We determine the thickness of a film with (100) faces at which the mean nearest-neighbour distance of RuSb2 (Pnnm) reaches 2.6013 Å to within 0.0030 Å, using PBE calculations performed with VASP 6.6.1. Calculations could be carried out only at 6, 9, 12 and 15 Å.

We begin at 6 Å, which gives 2.5624 Å.

A result that is too low at the outermost setting leaves only one direction open. The subsequent run therefore used 9 Å, for which the value was 2.5922 Å.

The last step went in the right direction but not far enough, so the next run is made further on, at 12 Å. It gives 2.6033 Å.

With this result inside the tolerance, the search is complete after three runs in total.

For reference, the complete sequence of runs is given in the following table.

<table>
<tr><th>thickness (Å)</th><th>mean nearest-neighbour distance (Å)</th></tr>
<tr><td>6</td><td>2.5624</td></tr>
<tr><td>9</td><td>2.5922</td></tr>
<tr><td>12</td><td>2.6033</td></tr>
</table>